How the transverse speed of sound of SrSe (rock salt) depends on share of Sr replaced by Pb

The question is at which share of Sr replaced by Pb the transverse speed of sound of SrSe (rock salt) reaches 2.220 km/s, within 0.030 km/s. I answered it with PBEsol calculations in Quantum ESPRESSO 7.5. Any run would have to use one of 0, 25, 50, 75 and 100 %.

At 75 %, the first result is 1.921 km/s. That is too low. One run doesn't show which way to go, so I made a second one at 25 %. It gives 2.230 km/s. That is within the tolerance, so the search stops here.